Screening films with (001) faces for a target ionisation energy

The question is which of 12 films with (001) faces has an ionisation energy of 6.00 eV, within 0.09 eV. I calculate the ionisation energy with r2SCAN in VASP, one candidate at a time. From earlier calculations I already have the mean nearest-neighbour distance of every candidate. They are listed here.

```
candidate,crystal structure,film,mean nearest-neighbour distance (Å)
KI(001),–,"8 Å, K at the surface",3.4440
BaCl2(001),Pnma,14.0 Å,3.0771
InCl(001),Cmcm,9.0 Å,2.8011
TiGeO4(001),P2_1/c,9.8 Å,1.8420
SrWO4(001),I4_1/a,5.9 Å,1.9108
MgTiO3(001),C2/m,12.7 Å,1.9032
TiO2(001),rutile,7.4 Å,1.8720
SiO2(001),rutile,9.4 Å,1.7128
SiGeO4(001),P2/c,4.7 Å,1.6329
CdO(001),rock salt,4.7 Å,2.3506
MgHf2O5(001),Cmcm,10.4 Å,1.9537
CsReO4(001),I4_1/amd,7.3 Å,1.9594
```

Earlier results for films with (001) faces show that those with a larger mean nearest-neighbour distance mostly have a lower ionisation energy. This relation guides the choice among the candidates.

The first calculation, for BaCl2(001), gives an ionisation energy of 6.97 eV. That is too high, so the next candidate should have a larger mean nearest-neighbour distance. I chose KI(001), whose mean nearest-neighbour distance is 3.4440 Å. It gives 5.93 eV. That matches the target of 6.00 eV, and the search ends after two runs.